Search among crystals that contain germanium for a wanted minimum direct gap

The task was to find which of 12 crystals that contain germanium had a minimum direct gap of 0.528 eV, within 0.080 eV. The minimum direct gap was calculated with RPBE in GPAW 26.7.0 for one candidate at a time. Before the search began, we collected the volume per atom of each candidate from earlier calculations, as shown in the table.

\begin{tabular}{lr}
\hline
candidate & volume per atom (Å³) \\
\hline
SiGe (P-6m2) & 22.552 \\
SiGe (zinc blende) & 22.577 \\
TiGe (zinc blende) & 25.703 \\
TiPtGe (half-Heusler) & 18.226 \\
ZrSi2GeO8 (Cmm2) & 9.931 \\
SiGe (R-3m) & 22.557 \\
HfSi2GeO8 (Cmm2) & 9.917 \\
Si5GeC6 (P31m) & 11.007 \\
GeSnO4 (Cmmm) & 11.355 \\
Si3Ge (P3m1) & 21.682 \\
In2Ge2O7 (Fd-3m) & 11.186 \\
TiGeO3 (cubic perovskite) & 11.973 \\
\hline
\end{tabular}

For crystals that contain germanium, earlier results had shown that the volume per atom and the minimum direct gap mostly moved in opposite directions, with a larger volume per atom giving a smaller minimum direct gap. We relied on this when choosing.

1. The first candidate was In2Ge2O7, whose minimum direct gap came out at 1.057 eV.
2. With the result too high, we chose TiGeO3, whose volume per atom of 11.973 Å³ was larger. Its calculation gave 2.176 eV.
3. TiGeO3 did not follow the rule of thumb, and its result ended further from the target. The volume per atom therefore did not fully decide the outcome, and we carried on. With the result too high, we chose SiGe (R-3m), whose volume per atom of 22.557 Å³ was larger. Its calculation gave 0.385 eV.
4. From the last two results, a linear estimate pointed to a volume per atom of about 21.712 Å³. Among the remaining candidates, Si3Ge was closest, with 21.682 Å³, and its result was 0.479 eV.

This was the crystal we had been looking for, and the search ended there.